The aim is to find, among 11 crystals that contain zirconium, one whose density comes to 5.3 g/cm³, within 0.2 g/cm³. I ran MACE-MPA-0 in MACE for one candidate at a time. I already had the mean atomic mass of each candidate. The list follows.

| candidate | mean atomic mass (u) |
|---|---|
| ZrO2 (C2/m) | 41.1 |
| ZrSi6C7 (R3m) | 24.6 |
| ZrTiO4 (Cmmm) | 33.8 |
| ZrHfSnPb3O9 (Cm) | 76.9 |
| Zr3GeO8 (C2/m) | 39.5 |
| ZrW2Mo (P2/m) | 138.7 |
| ZrVSe4 (Pc) | 76.3 |
| Zr2AlSi2 (Immm) | 53.1 |
| ZrHf3O8 (P-42m) | 62.9 |
| Sc3Zr2HfFeTe2 (Pm) | 89.7 |
| Zr4Hf3Ge (Pmm2) | 121.6 |

Earlier results show that, among crystals that contain zirconium, a higher mean atomic mass mostly goes with a higher density. This guided which candidate I tried next.

First I calculated ZrHf3O8 and got 9.2 g/cm³. The value lies above the target, so I went on to ZrTiO4, whose mean atomic mass is lower (33.8 u). It gave 4.7 g/cm³. A linear estimate from the last two results points to a mean atomic mass of about 37.7 u. Among those left, Zr3GeO8 with 39.5 u comes closest, and its result was 5.3 g/cm³. Since this result is within the tolerance, I stopped here. This is the crystal the search was for.